# Finding the pressure at which RbIn6Ag4 (P-6m2) reaches a target density

The density of RbIn6Ag4 (P-6m2) depends on the pressure. Using PBEsol in VASP 6.6.1, we search for the setting that brings it to 8.6 g/cm³, within 0.1 g/cm³. Calculations can be carried out only at the following settings: 0, 2, 4 and 8 GPa.

Starting at 0 GPa, the value comes out as 7.7 g/cm³. It is known that pressure raises the density. With the present value too low, the search therefore continues with 2 GPa, and the result is 8.0 g/cm³. The result approached the target but did not reach it. The next run, at 4 GPa, gives 8.2 g/cm³. The last two runs suggest, by a linear estimate, a setting of about 8.0 GPa. The closest one available is 8 GPa, and it yields 8.6 g/cm³. Since this is within the tolerance, the search is complete.